The volume per atom of VFe (CsCl type) is to be brought to 11.383 Å³, within 0.007 Å³, by adjusting the biaxial strain in the (001) plane. Each setting is calculated with PBEsol using VASP. Calculations are available only at the following settings: -1.5, -1, -0.5 and 0 %.

Starting at 0 %, the result is 11.432 Å³.

Because stretching a crystal usually gives it more volume, a value that is too high points the search towards −0.5 %, where the result is 11.401 Å³.

The last two runs, joined by a straight line, point to about −0.79 %. The nearest setting that can be used is −1 %, giving 11.367 Å³.

No setting meets the tolerance. The neighbouring settings −1 % and −0.5 % give results on either side of the target of 11.383 Å³, but neither is close enough. The nearer is −1 %, at 11.367 Å³, and linear interpolation between the two places the target at about −0.76 %.

Below, the runs set out above are listed in full, in the order in which they were made.

| strain (%) | volume per atom (Å³) |
|---|---|
| 0 | 11.432 |
| −0.5 | 11.401 |
| −1 | 11.367 |